Finding the pressure that gives HfSnO4 (I4_1/a) a chosen band gap

Here we look for the pressure at which the band gap of HfSnO4 (I4_1/a) equals 3.145 eV, within 0.020 eV, based on PBEsol calculations in GPAW. Runs are available only at the following settings: 0, 4, 8 and 12 GPa.

The search starts at 0 GPa, which gives 3.091 eV.

A first run at the edge of the range gave too low a value. There is nothing further out to try, so the search moves inward to 4 GPa, which yields 3.210 eV.

Here the search runs out of settings. The result for 0 GPa and the result for 4 GPa sit on either side of 3.145 eV, but neither is within the tolerance. Of the two, 0 GPa comes closest with 3.091 eV. Joining the two results with a straight line reaches 3.145 eV near 1.8 GPa.